The task is to find, among 12 crystals of space group Amm2, a crystal whose transverse speed of sound is 2.5 km/s, to within 0.1 km/s. Each candidate is calculated in turn with PET-MAD-S 1.6 in UPET. For each candidate we already know the mean atomic mass, as the following table shows.

| candidate | mean atomic mass (u) |
|---|---|
| Cs4Au4I3Br9 | 121 |
| Ga4As3P | 67 |
| Al4As3P | 45 |
| TiVSi4 | 35 |
| K5PS4Cl2 | 35 |
| W2Si3Ge | 87 |
| In4As3P | 89 |
| AlB3SbP3 | 34 |
| Al2Ga2SbAs3 | 67 |
| GePb4C3 | 117 |
| AlGa3Sb2P2 | 68 |
| AlIn3Sb2P2 | 85 |

The choice is guided by earlier results for crystals of space group Amm2. In these, a higher mean atomic mass mostly comes with a lower transverse speed of sound. First we calculate Ga4As3P and obtain 2.9 km/s. This is above the target. A higher mean atomic mass should help. AlIn3Sb2P2 has a mean atomic mass of 85 u, and its result is 2.3 km/s. As the value falls short of the target, a crystal with a lower mean atomic mass is chosen next. This is AlGa3Sb2P2, at 68 u, and the result is 2.8 km/s. After three runs, it is worth taking stock. The rule behind the search, together with the values computed so far, places the wanted mean atomic mass between 68 u and 85 u. None of the candidates left to try has a value in that interval, so the search stops at this point. Of the crystals computed, AlIn3Sb2P2 came closest, at 2.3 km/s.